The task is to find out at which biaxial strain in the (001) plane the effective hole mass of SiO2 (I-42d) equals 3.58 mₑ, within 0.05 mₑ, using calculations with LDA in Quantum ESPRESSO. Before these calculations, the crystal structures had been relaxed with a different method, PBEsol. We can only run the calculations at the following settings: -1, 0, +1 and +2 %. Values in between are not available.

The first run, at +1 %, gives 2.82 mₑ.
We are below the target, and one run is not enough to know the direction. So the next run is at -1 %, and it gives 3.56 mₑ.
That is close enough to the target of 3.58 mₑ, so the search stops here after two runs.